This search concerns Na3SbS4 (I-43m): which strain along [111] under uniaxial stress brings its uniaxial stress to 0.12 GPa, within 0.02 GPa? Each run is a calculation with MACE-MPA-0+D3(BJ) in MACE 0.3.16. Runs may be made at -2, -1, +1 and +2 %. No other settings are possible.

The search begins at +2 %, with a result of 0.19 GPa. The value obtained is too high. Physically, more stretching needs more tensile stress. The search accordingly proceeds to -1 %, with a result of -0.19 GPa.

A linear estimate through the two latest runs gives about +1.4 %. The run at the nearest setting, +1 %, yields 0.13 GPa. This value meets the tolerance, and no further runs are needed.